Which of 11 films that contain sulfur has an electron affinity of 4.02 eV, to within 0.05 eV? To answer this, the electron affinity is calculated for individual candidates in turn, using HISS in the unnamed code. The geometries were taken from an earlier relaxation with HSE06. For each candidate, the band gap is already known from previous calculations and is listed below.

```json
[
  {"candidate": "AlAgHg2S4(100)", "crystal structure": "I-42m", "film": "14.4 Å", "band gap (eV)": 2.468},
  {"candidate": "Cd3Hg2SeS4(100)", "crystal structure": "I-4m2", "film": "4.2 Å", "band gap (eV)": 2.622},
  {"candidate": "BeAg2SnS4(100)", "crystal structure": "I-4", "film": "8.4 Å", "band gap (eV)": 2.753},
  {"candidate": "InAg2BS4(100)", "crystal structure": "I-4", "film": "8.3 Å", "band gap (eV)": 2.607},
  {"candidate": "Ga2In2Te5S(010)", "crystal structure": "Cm", "film": "4.2 Å", "band gap (eV)": 2.282},
  {"candidate": "CdHg2Se2S(100)", "crystal structure": "Cmc2_1", "film": "12.8 Å", "band gap (eV)": 1.858},
  {"candidate": "Pb7Se2S5(100)", "crystal structure": "C2/m", "film": "8.2 Å", "band gap (eV)": 1.884},
  {"candidate": "GaAg2BS4(100)", "crystal structure": "I-4", "film": "5.5 Å", "band gap (eV)": 3.016},
  {"candidate": "Cd2SeS(110)", "crystal structure": "I-42d", "film": "8.4 Å", "band gap (eV)": 2.807},
  {"candidate": "Cu2SiS3(110)", "crystal structure": "Cmc2_1", "film": "5.4 Å", "band gap (eV)": 2.527},
  {"candidate": "BaTiS4(001)", "crystal structure": "C2/c", "film": "11.1 Å", "band gap (eV)": 2.648}
]
```

Among films that contain sulfur, a larger band gap has in earlier results mostly gone with a smaller electron affinity. The choice of candidates is guided accordingly. The initial candidate is Ga2In2Te5S(010), which gives 4.08 eV. The result lies above the target, so AlAgHg2S4(100) is taken next because of its larger band gap of 2.468 eV. It gives 4.93 eV. Contrary to the rule of thumb, the result for AlAgHg2S4(100) is further from the target than before. This shows that the band gap is not all that matters, and the search goes on. With the result too high, a candidate with a larger band gap is selected, namely GaAg2BS4(100) at 3.016 eV. It yields 3.20 eV. A straight line through the last two results puts the target at a band gap of about 2.756 eV. Of the remaining candidates, BeAg2SnS4(100) comes nearest (2.753 eV), and it gives 3.34 eV. To raise the result, the next crystal has a smaller band gap: Cu2SiS3(110), at 2.527 eV. Its calculation gives 4.02 eV. This crystal meets the target of 4.02 eV within the tolerance and is the one sought.